Among 9 crystals that contain copper, a crystal with a density of 4.89 g/cm³ (tolerance 0.30 g/cm³) is sought. Each candidate is calculated separately with PET-MAD-S 1.6 in UPET. The following table gives the mean atomic mass of every candidate, which is available in advance.

\begin{tabular}{lrr}
\hline
candidate & structure & mean atomic mass (u) \\
\hline
Al4CuAg & Cmme & 46.56 \\
Cu2AgPt & I4/mmm & 107.51 \\
CuSn & NiAs type & 91.13 \\
CuW & P4/mmm & 123.69 \\
Cu2HgSiTe4 & I-4 & 108.27 \\
TiCdCu2S4 & I-42m & 51.95 \\
AlCuSe2 & I-42d & 62.12 \\
CoCuSeO & R3m & 54.36 \\
InCu3 & Cu3Au type & 76.36 \\
\hline
\end{tabular}

Earlier results for crystals that contain copper show that those with a higher mean atomic mass mostly have a higher density. This guides the choice of candidates.

For CoCuSeO, the first crystal calculated, the density comes out as 6.48 g/cm³. Above target. Selecting a lower mean atomic mass: Al4CuAg, mean atomic mass 46.56 u, result 4.85 g/cm³. This is the crystal that was looked for. No further candidates are examined.